TaNbN2 (Imm2): determination of the biaxial strain in the (100) plane that yields a specified volume per atom

At which biaxial strain in the (100) plane does TaNbN2 (Imm2) attain a volume per atom of 10.285 Å³, within 0.030 Å³? The question was addressed by a series of PET-OMAD-S calculations in UPET 0.3.1. No settings other than -3, -2, -1 and 0 % are accessible in the calculations.

The first setting tested was −2 %, giving 10.362 Å³. Because stretching a crystal usually gives it more volume, a result that is too high indicates on which side the next setting lies. −3 % was therefore run, giving 10.234 Å³. No setting meets the target. The target of 10.285 Å³ lies between the results for the neighbouring settings −3 % and −2 %, but neither is within the tolerance. The closest result, 10.234 Å³, was obtained with −3 %. Linear interpolation between the two results reaches the target at about −2.6 %.